Here we search among 10 crystals of space group R3m for one with a Debye temperature of 280.4 K, within 20.0 K. Each candidate is calculated in turn with PET-OMat-S+D3(BJ) in UPET.

The table below gives the volume per atom for each candidate, as obtained in earlier calculations.

```
candidate   volume per atom (Å³)
LiAgCl2                    22.63
Ga4InSbAs4                 25.24
Zn2BeS3                    17.60
Si3Ge6Sn5                  26.53
MgCdSe2                    27.27
YScIn2N4                   12.74
Sc4CdAs4S                  27.21
ScAlIn2N4                  11.21
Ga4In3P7                   22.45
InAlSb2                    31.98
```

To choose the next candidate, we rely on a trend seen in earlier results for crystals of space group R3m: a larger volume per atom mostly comes with a lower Debye temperature.

For the first candidate, InAlSb2, the calculation gives 209.7 K. To bring the result up, we choose MgCdSe2, whose volume per atom is smaller at 27.27 Å³. The calculation gives 201.2 K. MgCdSe2 takes us further from the target, which the rule of thumb does not predict. The volume per atom alone does not decide the outcome, so the search goes on. To bring the result up, we choose Ga4InSbAs4, whose volume per atom is smaller at 25.24 Å³. The calculation gives 273.5 K. The value agrees with the target within the tolerance, and the search is complete after three runs.